The target is a formation energy of -0.587 eV/atom, within 0.090 eV/atom, among 15 crystals of space group C2/c that contain oxygen. The formation energy is obtained for one candidate at a time from SevenNet-0 calculations in SevenNet.

The table below gives, for each candidate, the volume per atom from earlier calculations.

| candidate | volume per atom (Å³) |
|---|---|
| Ag2PbO2 | 19.034 |
| MgTiO3 | 11.905 |
| CeSnO4 | 13.378 |
| Pb2TeO5 | 15.475 |
| Ta2O5 | 12.431 |
| CaZnSi2O6 | 11.563 |
| YScSi2O7 | 12.664 |
| GaAuO3 | 12.650 |
| Ba2TeO5 | 16.655 |
| ZnCdSi2O6 | 11.829 |
| Ca2TeO5 | 13.269 |
| CaGeSnO5 | 13.366 |
| Li2PbO2 | 15.079 |
| Sr2TeO5 | 14.790 |
| AuAsO3 | 20.459 |

Earlier results for crystals of space group C2/c that contain oxygen show that those with a larger volume per atom mostly have a higher formation energy. This guides the choice of candidates. For Ta2O5, the first candidate, the calculated formation energy is -2.874 eV/atom. With the value too low, Ag2PbO2 is chosen next for its larger volume per atom of 19.034 Å³. Its result is -0.567 eV/atom. The search is complete, since this crystal meets the target, -0.587 eV/atom.